Among 12 crystals that contain gallium, one is to be found whose elastic constant C33 equals 330.59 GPa within a tolerance of 10.00 GPa. The candidates are calculated one after another, with PET-MAD-S 1.6 in UPET 0.3.1. For each candidate, the volume per atom has been calculated previously. These values are collected in the table.

```
candidate,volume per atom (Å³)
LaGa3Au (I-4m2),20.19
AlGa7Sb4As4 (P3m1),25.92
Ga2InAsN2 (P3m1),16.25
GaSbAsP (R3m),28.18
Ga2InAsP2 (I-4m2),22.89
Al3GaIn2N6 (P3m1),12.23
YGa5N6 (P3m1),12.41
LiGaS2 (P3m1),20.00
LiGaS2 (I-42d),20.00
Ga2CS (P3m1),16.02
Al2GaIn2N5 (R3m),12.62
Al3Ga2As3N2 (R3m),17.60
```

Earlier results for crystals that contain gallium show a tendency for a larger volume per atom to go with a lower elastic constant C33, and this tendency guides the search. The first candidate chosen is LaGa3Au. Its elastic constant C33 is calculated as 141.72 GPa. As the result is too low, YGa5N6 is taken next, its volume per atom of 12.41 Å³ being smaller. The calculation gives 337.54 GPa. Since the target of 330.59 GPa is met within the tolerance, this crystal is taken as the answer.